Which of the crystals of space group Pmmm has the volume per atom we are after

Among 15 crystals of space group Pmmm, I looked for one with a volume per atom of 15.752 Å³, within 0.800 Å³, calculating one at a time with PBE in VASP 6.6.1.

Here are the known values of the mean atomic mass for all the candidates.

| candidate | mean atomic mass (u) |
|---|---|
| HfGe3F10 | 42 |
| VAlB4 | 20 |
| ScTaH2 | 57 |
| MnFe2Co2Ni7 | 58 |
| Mg2Sn2TeSe2S | 75 |
| HfMoO4F2 | 47 |
| BaSrMnCoO5 | 47 |
| Rb3K3Ag2O2 | 62 |
| Mn2ZnAl4Ni | 43 |
| YScIn2N4 | 52 |
| MnCo4Pd2Pt | 87 |
| ZrSi2PbO8 | 40 |
| Zr2SiGeTe8 | 109 |
| Ta3Si5 | 85 |
| SiGeSn2S8 | 50 |

For crystals of space group Pmmm, previous results suggest that the mean atomic mass and the volume per atom mostly rise together. Candidates with a higher mean atomic mass should therefore have a larger volume per atom, and I chose on that basis. I started with Mg2Sn2TeSe2S, which gave 25.313 Å³. With the result too high, HfMoO4F2 came next because of its lower mean atomic mass (47 u). It gave 15.819 Å³. That matches the target of 15.752 Å³, so the search among the crystals ended here after two runs.